Using LDA in VASP, we search for the pressure at which BeSe (zinc blende) has a density of 4.98 g/cm³, to within 0.03 g/cm³. Calculations are available only at 0, 4, 8 and 12 GPa.

Starting at 0 GPa, we obtain 4.42 g/cm³. The value so far is too low. Since pressure raises the density, the next run used 8 GPa, which gave 4.80 g/cm³. From the last two runs, a linear estimate puts the target at about 11.8 GPa. The closest available setting is 12 GPa, which gives 4.96 g/cm³. The target of 4.98 g/cm³ is thus met within the tolerance, and the search stops here.